We look for a crystal among 13 crystals that contain selenium whose effective electron mass is 0.235 mₑ, to within 0.020 mₑ. Each candidate is calculated in turn, using PBEsol+SOC in GPAW. All calculations start from structures that PBEsol had already relaxed. The minimum direct gap of each candidate is known from earlier calculations. The values are listed below.

```
candidate             minimum direct gap (eV)
GeSe2 (I-42d)                           1.542
MgSe2 (Pa-3)                            1.717
ZnCd3Se2S2 (Cmm2)                       0.748
BaSe (rock salt)                        1.825
Na2Se (antifluorite)                    1.904
MgSe (rock salt)                        2.381
K2Se (antifluorite)                     2.163
MgScSe2I (I-4m2)                        1.681
MgCd3Se2S2 (Cmm2)                       1.092
Cd2SeS (P3m1)                           0.542
Zn2SeS (P3m1)                           1.344
BeCd3Se2S2 (Cmm2)                       1.218
CsKMgSe2 (P-4m2)                        1.716
```

The choice of candidates follows a trend seen in earlier results for crystals that contain selenium. In these, a larger minimum direct gap usually comes with a larger effective electron mass. The first candidate is K2Se. Its effective electron mass comes out as 0.316 mₑ. The target is lower than this result. A candidate with a smaller minimum direct gap is therefore chosen. Na2Se, at 1.904 eV, gives 0.226 mₑ. This is the crystal that was looked for. No further candidates need to be checked.